To find out at which biaxial strain in the (001) plane the volume per atom of MgS (rock salt) equals 17.852 Å³ to within 0.040 Å³, a series of PET-OMat-S calculations was run in UPET. Only the settings -1, 0, +1 and +2 % were available for the runs.

Starting at -1 %, the calculation returns 17.589 Å³. Physics gives a clear hint here: stretching a crystal usually gives it more volume. With the value too low, the next setting to try was 0 %, and it produced 17.841 Å³. As this falls within the allowed deviation from 17.852 Å³, the search stopped here, having taken two runs in total.